## Determination of the biaxial strain in the (010) plane that sets the volume per atom of V2CdO6 (C2/m)

For V2CdO6 (C2/m), the biaxial strain in the (010) plane is varied until the volume per atom equals 12.01 Å³ within 0.03 Å³. Each run uses PBEsol in Quantum ESPRESSO. The available settings are restricted to 0, +1, +2 and +3 %.

A first calculation at +3 % gives 12.27 Å³.

The current value is too high. Since stretching a crystal usually gives it more volume, the next run moves to +1 %, which gives 11.94 Å³.

The target lies between the results at +1 % and +3 %, so the next run is at +2 %, between them. It gives 12.10 Å³.

No available setting meets the target. The neighbouring settings +1 % and +2 % give results on either side of 12.01 Å³, both outside the tolerance. Closest is +1 %, with 11.94 Å³. Linear interpolation between the two places the target at about +1.4 %.